Using TPSS in VASP 6.6.1, I calculate the band gap of 13 crystals that contain gallium one at a time until one gives 0.907 eV within 0.040 eV. The calculations start from structures previously relaxed with PBEsol.

I already have the mean atomic mass for every candidate, as listed here.

| candidate | structure | mean atomic mass (u) |
|---|---|---|
| YSc3GaN5 | Cm | 36.35 |
| Ga2InN3 | Cmc2_1 | 49.38 |
| YScGaAu | P-43m | 100.14 |
| Y2ScGaN4 | R-3m | 43.56 |
| GaIn2Sb2As | C2/m | 102.97 |
| Ga2CuAgSe4 | I-4 | 78.34 |
| AlGaIn2Sb4 | Pm | 101.67 |
| Al3Ga2InSb6 | Cm | 88.81 |
| Mn2GaPt | Pmmm | 93.67 |
| BaSrVGaO6 | F-43m | 44.16 |
| GaInTeSe | Cm | 97.78 |
| Al4GaInSb2As4 | Cm | 69.64 |
| Ga2B3P5 | Imm2 | 32.67 |

My choice was guided by earlier results for crystals that contain gallium. In these, a higher mean atomic mass mostly comes with a smaller band gap.

Starting with GaIn2Sb2As, I obtain a band gap of 0.000 eV.

The last result falls short, so I turn to BaSrVGaO6, whose mean atomic mass of 44.16 u is lower. This gives 1.535 eV.

A linear estimate gives a mean atomic mass of about 68.22 u. The nearest remaining candidate is Al4GaInSb2As4 with 69.64 u, and its result is 0.923 eV.

With this result, the search is complete. This is the crystal I was after.